# Which biaxial strain in the (0001) plane gives Li2MgMnPd4 (R-3m) the wanted density

The target is a density of 7.39 g/cm³ for Li2MgMnPd4 (R-3m), within 0.02 g/cm³, and the setting to find is the biaxial strain in the (0001) plane. The runs used PET-OMat-S in UPET. Settings other than -3.6, -2.4, -1.2 and 0 % cannot be run.

At -2.4 %, the first run gives 7.62 g/cm³. The value so far is too high. Since stretching a crystal usually lowers its density, the next run was -1.2 %, which gave 7.51 g/cm³. A linear estimate through the last two runs gives about +0.1 %. 0 % is the nearest setting there, with 7.39 g/cm³. The result is within the tolerance. The search is finished after three runs.